Finding a crystal with a chosen shear modulus among crystals that contain oxygen

The task is to find, among 13 crystals that contain oxygen, a crystal with a shear modulus of 56.26 GPa, to within 5.00 GPa. Each candidate is calculated separately with PET-OMAD-S in UPET 0.3.1. We start from values found in earlier calculations. The following table gives the volume per atom for each candidate.

| candidate | structure | volume per atom (Å³) |
|---|---|---|
| LuHO2 | Pmn2_1 | 10.85 |
| WMoO6 | Amm2 | 14.00 |
| Si3SnO8 | Cmmm | 8.87 |
| AlGaO3 | C2/m | 10.09 |
| WSi3O8 | Cmmm | 8.76 |
| TiO2 | C2/m | 11.79 |
| Mg3ZnO4 | P4/mmm | 9.47 |
| Re3MoO12 | Im-3m | 13.27 |
| KSbO3 | R-3 | 15.47 |
| Ba2Nb2O7 | C2/m | 20.11 |
| Ba2GaSbO6 | P4/mmm | 13.26 |
| La3Ge2N3O4 | I-4m2 | 12.59 |
| ZrCu2WO6 | R-3 | 11.11 |

Among crystals that contain oxygen, a larger volume per atom has mostly gone with a lower shear modulus in earlier results. This helps us decide which candidate to try.

First in line is Re3MoO12. The calculated shear modulus is 128.99 GPa. That is too high, so next we pick a crystal with a larger volume per atom: Ba2Nb2O7, at 20.11 Å³. It gives 16.18 GPa. The value is below the target. We therefore choose KSbO3, which has a smaller volume per atom of 15.47 Å³, and obtain 32.22 GPa. We are below the target, so the next crystal should have a smaller volume per atom. WMoO6 fits, with 14.00 Å³, and gives 58.08 GPa. That value is near enough to the target, and we stop here with this crystal.